**Choosing the biaxial strain in the (010) plane that gives Ni4SiGe3 (Pm) a wanted mean nearest-neighbour distance**

This search concerns Ni4SiGe3 (Pm) and its mean nearest-neighbour distance. The target is 2.304 Å, with a tolerance of 0.001 Å. The setting to vary is the biaxial strain in the (010) plane, and the runs use PBEsol in GPAW 26.7.0. Runs can be carried out at -1.5, 0, +1.5 and +3 % and at no other settings.

The search starts at 0 %. The result is 2.311 Å. The last value was too high. It is known that stretching a crystal usually moves its atoms apart. We therefore try -1.5 %. With this setting the result is 2.304 Å. The result falls inside the tolerance. The search is complete.